### Adjustment of pressure to obtain a prescribed density for SiGe (P1)

It is to be determined at which pressure the density of SiGe (P1) reaches 4.623 g/cm³, within 0.050 g/cm³. This is answered by calculations with PBE in GPAW 26.7.0. Runs are restricted to the settings 0, 2.5, 5 and 10 GPa.

At 5 GPa, a value of 4.489 g/cm³ is obtained in the first run.

So far the result is too low. It is known that pressure raises the density. The search is therefore moved to 10 GPa, and 4.720 g/cm³ is obtained. The search ends without a match. Between 5 GPa and 10 GPa, which are neighbours among the available settings, the target of 4.623 g/cm³ is crossed, yet both results fall outside the tolerance. 10 GPa comes closest, giving 4.720 g/cm³. Linear interpolation places the target at about 7.9 GPa.